The strain along [11-20] under uniaxial stress at which the minimum direct gap of AlN (wurtzite) reaches 3.93 eV, within 0.01 eV, was sought by calculations at the PBEsol level with CP2K. Only the settings -1.5, -0.75, 0, +0.75 and +1.5 % can be used for the runs.

The starting point was 0 %, for which 3.98 eV was found. With the value above the target and only one run available, a second point was required. At -0.75 %, 4.04 eV was obtained.

The last two results, joined by a straight line, place the target at about +0.62 %. At +0.75 %, the nearest setting available, 3.93 eV was obtained. The target of 3.93 eV is thus met within the tolerance, and the search is ended after three runs.

The runs are summarized below in chronological order.

<table>
<tr><th>strain (%)</th><th>minimum direct gap (eV)</th></tr>
<tr><td>0</td><td>3.98</td></tr>
<tr><td>-0.75</td><td>4.04</td></tr>
<tr><td>0.75</td><td>3.93</td></tr>
</table>